For MgZn2O3 (P3m1), we want to find the biaxial strain in the (10-10) plane at which the density comes to 4.83 g/cm³, within 0.01 g/cm³. We answer this with calculations using rigid-ion Morse in LAMMPS 22 Jul 2025. To answer this, we work with a short list of settings: -3, -1.5, 0, +1.5 and +3 %. No other settings can be used for the runs.

Our first calculation is at 0 %, and the result is 4.77 g/cm³.

The value so far is too low. We know that stretching a crystal usually lowers its density, so the next setting should lie on the side this points to. We try -1.5 %, which gives 4.83 g/cm³. This is close enough to the target of 4.83 g/cm³, so the search ends after two runs.